# Screening mercury-doped crystals by change in volume per atom

The target is a change in volume per atom of 1.203 %, within 0.100 %, among 11 mercury-doped crystals. Each candidate's change in volume per atom is calculated in turn with MACE-MPA-0 in MACE.

Earlier calculations already give the distance to the site's neighbours of every candidate. They are listed below.

\begin{tabular}{lrrr}
\hline
candidate & crystal structure & defect & mean distance to neighbours (Å) \\
\hline
Al3Ru2 & I4/mmm & Hg-doped, cell of 25 atoms & 2.868 \\
LaIn5Rh & P4/mmm & Hg-doped, cell of 28 atoms & 3.343 \\
GaPt6Bi & P4/mmm & Hg-doped, cell of 32 atoms & 2.884 \\
Hf2InC & P6\_3/mmc & Hg-doped, cell of 32 atoms & 3.220 \\
BeAuSb & P6\_3mc & Hg-doped, cell of 24 atoms & 2.753 \\
AlInSbAs & Pmm2 & Hg-doped, cell of 32 atoms & 2.756 \\
CdSe & zinc blende & Hg-doped, cell of 32 atoms & 2.724 \\
Cu2ZnSnSe4 & I-4 & Hg-doped, cell of 32 atoms & 2.686 \\
AlGaIn2Sb3As & Cm & Hg-doped, cell of 32 atoms & 2.774 \\
In2AsN & R3m & Hg-doped, cell of 28 atoms & 2.520 \\
Sc3Al2InN6 & P3m1 & Hg-doped, cell of 36 atoms & 2.270 \\
\hline
\end{tabular}

The choice of candidates rests on earlier results for mercury-doped crystals: those with a larger distance to the site's neighbours mostly have a smaller change in volume per atom. First candidate: Hg-doped Cu2ZnSnSe4, giving 2.588 %. The value is too high, so a larger distance to the site's neighbours is needed. Hg-doped Hf2InC, at 3.220 Å, gives -0.286 %. A straight line through the last two results puts the target at a distance to the site's neighbours of about 2.943 Å. Of those left, Hg-doped GaPt6Bi comes nearest (2.884 Å), and it gives 1.146 %. That meets the target of 1.203 %, and the search stops after three runs.